# Target band gap within a set of crystals that contain zinc

This report tracks a search among 14 crystals that contain zinc for a band gap of 7.887 eV within 0.100 eV, using GLLB-SC in GPAW 26.7.0, one candidate per run. Structures come from an earlier relaxation with PBE.

Each candidate's mean atomic mass is known beforehand:

```
candidate    structure  mean atomic mass (u)
ZnCdTeSe          P3m1                 96.09
ZnGeP2           I-42d                 49.99
SrMgZnN2          P2/m                 41.06
MgZnGeSnN4          P1                 42.13
ZnCd2Te3          P3m1                112.17
ZnSiN2            P3m1                 30.37
ZnCd2TeSeS      Pmn2_1                 88.14
MgZnO2             R3m                 30.42
Mg3Zn2Be3S8       C2/m                 30.45
ZnCd2SeS2         P3m1                 72.22
ZnSO4              I-4                 26.91
Zn4Te3S          P-43m                 84.55
Mg3Zn5O8          Imm2                 32.99
MgZnPbS3          Imm2                 65.51
```

The choice is guided by earlier results for crystals that contain zinc: there, a higher mean atomic mass mostly means a smaller band gap.

ZnCdTeSe comes first and gives 1.331 eV. Since the value is too low, we pick ZnSO4, whose mean atomic mass is lower at 26.91 u. The result is 7.945 eV. This is the crystal that was looked for, and the search ends.